The aim here is to find the strain along [0001] under uniaxial stress that gives AuSn (NiAs type) a Fermi velocity of 13.227 ×10⁵ m/s, within 0.020 ×10⁵ m/s. All runs use HSE06, in VASP 6.6.1. These calculations start from structures relaxed with r2SCAN. Values can be obtained at -1.5, -0.75, 0, +0.75 and +1.5 %, but not in between.

The first run, at 0 %, gives 13.106 ×10⁵ m/s. This lies below the target. To find the direction, a second run is made at -0.75 %. The result is 13.177 ×10⁵ m/s. A linear estimate from the last two runs puts the target near -1.28 %. The closest available setting is -1.5 %, which gives 13.256 ×10⁵ m/s. The best available setting is -1.5 %, with 13.256 ×10⁵ m/s. It is not within the tolerance of the target, 13.227 ×10⁵ m/s. The target falls between the results of the neighbouring settings -1.5 % and -0.75 %. Interpolating linearly between them gives about -1.22 %.